We searched 11 films that contain selenium for a crystal whose electron affinity equals 3.49 eV to within 0.05 eV, calculating one candidate at a time with PBE in GPAW.

Previously calculated values of the band gap for the candidates are summarised below.

| candidate | crystal structure | film | band gap (eV) |
|---|---|---|---|
| Zn4CdSe4S(100) | Imm2 | 4.1 Å | 2.3 |
| In2SeS2(100) | C2 | 19.8 Å | 0.4 |
| ZnCdSeS(11-20) | P3m1 | 6.2 Å | 2.0 |
| BiSeI(010) | Pnma | 8.4 Å | 1.9 |
| ScSnSe2I(100) | I-4m2 | 6.8 Å | 0.7 |
| Pb2SeS(110) | P4/mmm | 12.2 Å | 1.1 |
| Cd6Te5Se(10-10) | P31m | 13.9 Å | 1.2 |
| BiSb3Te4Se2(010) | Cm | 4.2 Å | 1.6 |
| Mg2SeS(11-20) | P3m1 | 12.5 Å | 3.0 |
| PbSe(001) | rock salt | 12.4 Å | 1.0 |
| MgCdSe2(10-10) | P6_3mc | 11.2 Å | 1.2 |

Earlier results for films that contain selenium had shown a tendency for those with a larger band gap to have a smaller electron affinity, and the search made use of this. Starting with Pb2SeS(110), we obtained 3.33 eV. As the last result was too low, the search moved to a smaller band gap and took PbSe(001) (1.0 eV), giving 3.52 eV. This matched the target of 3.49 eV within the tolerance, so this crystal was the one being looked for.